# Tuning the band gap of HfSnO4 (Cmmm) by adjusting the biaxial strain in the (001) plane

Our target is a band gap of 2.179 eV for HfSnO4 (Cmmm), within 0.010 eV, and the setting to vary is the biaxial strain in the (001) plane. Each run is an LDA calculation in Quantum ESPRESSO. The crystal structures had already been relaxed with PBEsol before these calculations were made. The calculations can only be run at a fixed set of settings, however: 0, +1, +2 and +3 %.

The opening run is made at 0 % and returns 2.268 eV.

The search began at an extreme setting, and the result came out too high. That leaves settings on one side only. Trying +2 % next gives 2.100 eV.

A straight line through the last two runs reaches the target at about +1.1 %. The nearest available setting is +1 %, which gives 2.184 eV.

Close enough to the target of 2.179 eV, that result ends the search.